The question here is which of 10 crystals that contain aluminium has a minimum optical phonon frequency of 147.2 cm⁻¹, within 6.0 cm⁻¹. The minimum optical phonon frequency is calculated with vdW-DF-cx in SIESTA 5.4.2, one candidate at a time. The following table gives the bulk modulus of the candidates, as found in earlier calculations.

\begin{tabular}{lrr}
\hline
candidate & structure & bulk modulus (GPa) \\
\hline
Al2SbAs & P-4m2 & 59 \\
Sc2AlN3 & I-4m2 & 160 \\
LiTiAlPd & F-43m & 121 \\
AlHgSbSe & R3m & 52 \\
LiZrAlPd & F-43m & 122 \\
Al3CuP2Te2 & P-4m2 & 68 \\
AlCdSbSe & R3m & 51 \\
CaAl2 & P6/mmm & 50 \\
CaAl2S4 & spinel & 73 \\
Al2PN & R3m & 108 \\
\hline
\end{tabular}

In earlier results for crystals that contain aluminium, the bulk modulus and the minimum optical phonon frequency mostly rise together, those with a higher bulk modulus having a higher minimum optical phonon frequency. We follow this trend in choosing.

The search opens with Al2SbAs, whose minimum optical phonon frequency is 75.4 cm⁻¹. That falls short, so a crystal with a higher bulk modulus is next. For Al2PN, with a bulk modulus of 108 GPa, we find 146.3 cm⁻¹. This crystal is the one we were looking for, found after two runs.